## The biaxial strain in the (111) plane that gives BP (zinc blende) a chosen mean nearest-neighbour distance

At which biaxial strain in the (111) plane does the mean nearest-neighbour distance of BP (zinc blende) reach 1.9153 Å? A deviation of 0.0030 Å is allowed. The runs use PBEsol in Quantum ESPRESSO. The settings at which a calculation may be performed are restricted to -4.5, -3, -1.5 and 0 %.

The first run is at 0 %. It gives 1.9574 Å.

So far the result was too high. It is known that stretching a crystal usually moves its atoms apart. That pointed to -1.5 % as the next setting. The run gave 1.9352 Å.

The last two runs give a straight line. That line hits the target at roughly -2.8 %. So the next run is at -3 %. It yields 1.9138 Å.

The target is 1.9153 Å, and this is within the tolerance. We stop here.